Finding the pressure that gives MnNi (CsCl type) the Fermi velocity we want

We want the pressure at which the Fermi velocity of MnNi (CsCl type) reaches 4.582 ×10⁵ m/s, within 0.030 ×10⁵ m/s, and we find it with SCAN calculations in VASP 6.6.1. The runs are limited to 0, 5, 10 and 15 GPa, and nothing in between.

Our first try is at 0 GPa, and it comes out at 4.841 ×10⁵ m/s.
Starting at an end of the range, we get a value that is too high. That leaves one direction to search in. 5 GPa comes next and gives 4.642 ×10⁵ m/s.
That step goes the right way but not far enough, so we push on to 15 GPa, which gives 4.295 ×10⁵ m/s.
Now the target sits between the results at 5 GPa and 15 GPa, so we run 10 GPa, which lies between them, and get 4.487 ×10⁵ m/s.
Between 5 GPa and 10 GPa there is no other setting, and the target of 4.582 ×10⁵ m/s lies between their results. Neither is within the tolerance, so we report the closer one, 5 GPa, with 4.642 ×10⁵ m/s. Linear interpolation puts the target at about 6.9 GPa.